**Screening crystals that contain antimony for a target maximum zone-centre phonon frequency without LO shift**

The study searches 12 crystals that contain antimony for one with a maximum zone-centre phonon frequency without LO shift of 281.8 cm⁻¹, within 7.0 cm⁻¹. We compute the maximum zone-centre phonon frequency without LO shift for one candidate after another, using WC in SIESTA 5.4.2. The following table collects the mean nearest-neighbour distance of the candidates, taken from earlier calculations.

| candidate | mean nearest-neighbour distance (Å) |
|---|---|
| TaFeSb (half-Heusler) | 2.5603 |
| Al2SbAs (R3m) | 2.5271 |
| GaSb2AsP2 (Imm2) | 2.5538 |
| In2SbAs (P-4m2) | 2.7316 |
| GaSb2AsP2 (P3m1) | 2.5341 |
| In2SbP (P-4m2) | 2.6587 |
| GaIn3Sb4 (Pmm2) | 2.7555 |
| ZnAlSbSe (R3m) | 2.5313 |
| B2SbAs (P-4m2) | 2.1587 |
| Na4HgSb2 (R-3m) | 2.9618 |
| In3SbP2 (I-4m2) | 2.6239 |
| LiInSnSb2 (P-4m2) | 2.9750 |

Earlier results for crystals that contain antimony show that those with a larger mean nearest-neighbour distance mostly have a lower maximum zone-centre phonon frequency without LO shift. This guides the choice of candidates.

Our first calculation, on GaSb2AsP2 (P3m1), returns 370.4 cm⁻¹. Since the value lies above the target, we choose a larger mean nearest-neighbour distance and calculate In2SbP (2.6587 Å), which gives 279.2 cm⁻¹. This crystal meets 281.8 cm⁻¹, and the search concludes.